### Search of crystals that contain sodium for a given Fermi velocity

Among 11 crystals that contain sodium, one with a Fermi velocity of 4.95 ×10⁵ m/s, within 0.40 ×10⁵ m/s, is sought. Candidates are calculated one at a time with PBE in Quantum ESPRESSO.

Earlier calculations provide the mean nearest-neighbour distance of every candidate, listed below.

```
candidate	structure	mean nearest-neighbour distance (Å)
NaAs	P4/mmm	3.00
NaGe2	CdI2 type	2.72
NaPb	P4/mmm	3.42
NaVS2	P-3m1	2.56
NaVS2	R-3m	2.56
NaSb	P4/mmm	3.29
NaVS2	R3m	2.55
NaInO	P4/mmm	2.31
Na2CdPb	F-43m	3.26
NaCuF2	P4/mmm	2.28
Na2SeO	P4/mmm	2.55
```

Among crystals that contain sodium, those with a larger mean nearest-neighbour distance have mostly had a higher Fermi velocity in earlier results, and the choice of candidates follows this.

For NaVS2 (R-3m), the first candidate, the Fermi velocity is 0.77 ×10⁵ m/s.

Since the value is too low, the search moves to a larger mean nearest-neighbour distance: NaAs (3.00 Å), giving 10.60 ×10⁵ m/s.

The last two results, joined by a straight line, reach the target at a mean nearest-neighbour distance of about 2.75 Å. Of the remaining crystals, NaGe2 with 2.72 Å is closest. It gives 4.96 ×10⁵ m/s.

This crystal meets the target 4.95 ×10⁵ m/s within the tolerance and ends the search after three runs.